We search 15 crystals of three elements for a band gap of 2.773 eV, with a tolerance of 0.100 eV, calculating one candidate at a time with RPBE in VASP. The crystal structures had been relaxed with PBEsol before these calculations were carried out. We already know the mean atomic mass of all the candidates. The values are listed below.

```
candidate,structure,mean atomic mass (u)
HfSnS4,P-4m2,70.91
Al2AsP,R3m,39.96
CaInAs,P3m1,76.61
Mg3ZnO4,C2/m,25.29
Mg2CdAu,Heusler,89.50
CuAgBr2,R3m,82.81
Ca2SnO4,P2_1/c,37.55
CrSb2O6,P-31m,43.50
TiWC2,P-6m2,63.93
TiPdSi2,Pmc2_1,52.61
TaNbO5,Pmn2_1,50.55
MgGeO3,R-3,28.99
Nb3P2C,P-3m1,58.78
GaAlN2,P3m1,31.18
YAl8Ru4,I4/mmm,54.54
```

Among crystals of three elements, a higher mean atomic mass has mostly gone with a smaller band gap in earlier results. This helps us decide which candidate to try. We start with Mg3ZnO4. Its band gap is calculated to be 3.340 eV. This is too high, so the next candidate should have a higher mean atomic mass: GaAlN2, with 31.18 u. It gives 2.822 eV. This is the crystal we were looking for, so the search stops here.